### Finding the pressure that gives NiPtSiGe (Pm) the wanted lattice parameter b

The target is a lattice parameter b of 3.4635 Å for NiPtSiGe (Pm), within 0.0020 Å. I varied the pressure and calculated each setting with LDA in VASP. The settings available to me are 0, 2.5, 5 and 7.5 GPa, and nothing in between.

At 0 GPa, the first result is 3.4778 Å.
Right now the value is too high. Since pressure usually shortens the lattice parameters, I moved to 2.5 GPa. The value there is 3.4627 Å.
That result meets the target within the tolerance. No further runs are needed.